The question was which of 15 crystals of space group Amm2 reaches an effective electron mass of 0.49 mₑ within 0.04 mₑ, and we answered it by calculating one candidate at a time with SCAN in VASP. Earlier calculations provide the band gap for the candidates, as summarised in the table.

| candidate | band gap (eV) |
|---|---|
| Ag2PtI3Br | 0.4 |
| BaSrZr2O6 | 3.8 |
| MgCd3O4 | 0.7 |
| KLaTi2O6 | 2.3 |
| KLaZr2O6 | 3.8 |
| BaZr2SnO6 | 3.6 |
| Ba3SnO4 | 2.0 |
| TaSbO5 | 1.9 |
| BaTi2PbO6 | 2.6 |
| KZr2AlO6 | 3.6 |
| CaTiO3 | 2.6 |
| MgZn3O4 | 1.7 |
| KScZr2O6 | 3.9 |
| KLaHf2O6 | 4.1 |
| BaCaZr2O6 | 3.9 |

Earlier results for crystals of space group Amm2 show that those with a larger band gap mostly have a larger effective electron mass, which guides the choice among these candidates. We started with KLaZr2O6, which gives 0.72 mₑ. Too high, so a smaller band gap was needed next. BaTi2PbO6, with a band gap of 2.6 eV, yields 0.82 mₑ. Against the rule of thumb, BaTi2PbO6 took the value further from the target, which shows that the band gap alone does not decide the outcome. The search went on. Since the result is too high, we chose MgZn3O4, whose band gap is smaller at 1.7 eV, and obtained 0.25 mₑ. The last two results, taken on a straight line, call for a band gap near 2.1 eV, and the best match remaining, Ba3SnO4 with 2.0 eV, gives 1.24 mₑ. A linear estimate from the last two results points to a band gap of about 1.8 eV. Among those left, TaSbO5 (1.9 eV) is closest, with a result of 0.47 mₑ. This is within the tolerance, so the crystal sought has been found after five runs.